Here the task is to pick, out of 14 crystals that contain nitrogen, one whose shear modulus is 42.37 GPa, within 4.00 GPa. Each candidate is run separately with PET-OMat-S in UPET 0.3.1.

Based on earlier calculations, the candidates have the following formation energy:

```
candidate            formation energy (eV/atom)
Hf2TiVN4 (P4mm)                         -1.5899
Zr2HfTaNb2N6 (P3m1)                     -1.3839
ZrHfTi3MoN6 (Cm)                        -1.5284
Zr3HfN4 (C2/m)                          -1.8192
Zr5CrN6 (Pmmm)                          -1.5507
ZrTiNbN3 (I4mm)                         -1.4848
Na2AgN (P4/mmm)                          0.1757
Zr2Ti2VN5 (R3m)                         -1.5906
TiW5N6 (P-31m)                          -0.5105
Hf5CN4 (R-3m)                           -1.6722
Zr4Al2CN (P-31m)                        -0.9322
ZrHf2CN2 (P3m1)                         -1.5767
V3Ga3N8 (Pm)                            -0.4723
YSc7N8 (P4/mmm)                         -1.9168
```

To pick the next candidate, it helps that earlier results for crystals that contain nitrogen show the shear modulus mostly falling as the formation energy rises: a higher formation energy tends to mean a lower shear modulus. For Hf5CN4, the first candidate, the calculation gives 147.75 GPa. Too high. Moving to a higher formation energy, the next candidate is V3Ga3N8 at -0.4723 eV/atom, giving 45.14 GPa. This crystal matches 42.37 GPa within tolerance, which ends the search.